Finding a crystal with a given Sommerfeld coefficient among crystals that contain rhodium

Of 9 crystals that contain rhodium, which reaches a Sommerfeld coefficient of 5.3 mJ/(K²·mol of atoms) (tolerance 0.2 mJ/(K²·mol of atoms))? Each candidate is calculated in turn with PBEsol+DMFT in w2dynamics. Structures: relaxed with r2SCAN before these calculations. The calculations assume a paramagnet at 600 K.

Earlier calculations give the following maximum instantaneous d-shell moment for the candidates.

| candidate | structure | max. instantaneous moment of a d shell (μB) |
|---|---|---|
| Rh2W | Cmcm | 1.272 |
| Al2NiRh | Heusler | 1.088 |
| Li4AlGaRh2 | P-4m2 | 1.066 |
| PdRhO2 | R-3m | 1.032 |
| PdRh2 | Immm | 1.319 |
| V3Rh12Sb | Im-3m | 1.857 |
| AuRh3 | Cmmm | 1.323 |
| AlGaRh2 | R-3m | 1.156 |
| Rh3Sb | Cu3Au type | 1.226 |

The choice of candidate relies on earlier results for crystals that contain rhodium, in which a larger maximum instantaneous d-shell moment mostly came with a larger Sommerfeld coefficient. Starting with Rh3Sb, the Sommerfeld coefficient comes out as 1.1 mJ/(K²·mol of atoms). Being below the target, this result points to a crystal with a larger maximum instantaneous d-shell moment. AuRh3, whose maximum instantaneous d-shell moment is 1.323 μB, gives 5.4 mJ/(K²·mol of atoms). This crystal meets the target within tolerance, found after two runs. End of search.